## Y2TaN3O (Immm): the pressure needed for a target lattice parameter b

For Y2TaN3O (Immm), the pressure is sought that brings the lattice parameter b to 3.9545 Å, within 0.0040 Å, using CHGNet 0.3.0 calculations in the chgnet package. No setting other than 0, 5, 10 and 15 GPa can be run.

The search starts at 0 GPa, which gives 4.0161 Å. The value so far is too high. Since pressure usually shortens the lattice parameters, the next run uses 5 GPa, which gives 3.9838 Å. A straight line through the two latest results meets the target near 9.5 GPa, so the next run uses 10 GPa and gives 3.9519 Å. The value falls within the tolerance, and no further runs are needed.